A target transverse strain for ZrHfO4 (P2_1/m): search over the strain along [100] under uniaxial stress

The strain along [100] under uniaxial stress is sought at which the transverse strain of ZrHfO4 (P2_1/m) reaches -0.096 %, within 0.010 %. This is answered by calculations with PET-OMat-S in UPET 0.3.1. The runs are limited to -1, -0.5, +0.5 and +1 %.

The starting point is +0.5 %. There, -0.046 % is found.

+1 % is chosen next. The reason is that the current value is too high and a crystal that is stretched in one direction usually shrinks across it. The run at +1 % gives -0.093 %. This is within the tolerance, and the search ends.